The task is to find, among 10 crystals of three elements, a crystal with a band gap of 2.154 eV, give or take 0.100 eV. We compute the candidates one by one with PBEsol in GPAW 26.7.0. Geometries were taken from an earlier relaxation with LDA.

The table lists the known mean atomic mass of every candidate.

```
candidate,mean atomic mass (u)
LuNbO4 (P-4m2),55.31
Hg2SeS (P3m1),128.05
TiPbO4 (Cmmm),53.18
Mg2ZnO3 (P-3m1),27.00
MnCoNi2 (C2/m),57.81
MgTiO3 (I4/mcm),24.03
NbCuO3 (R-3c),40.89
SiGeO4 (P-6m2),27.45
Cd2TeSe (P3m1),107.85
Pt3PbS4 (Pmmm),115.09
```

For crystals of three elements, those with a higher mean atomic mass mostly have a smaller band gap. We use this to choose the next candidate.

1. First candidate: Pt3PbS4, with 0.000 eV.
2. The value is below the target. We move to a lower mean atomic mass and try MnCoNi2 (57.81 u), which gives 0.000 eV.
3. This is too low, so we pick a crystal with a lower mean atomic mass: MgTiO3, at 24.03 u. It gives 2.188 eV.

The result meets the target of 2.154 eV, so this is our crystal.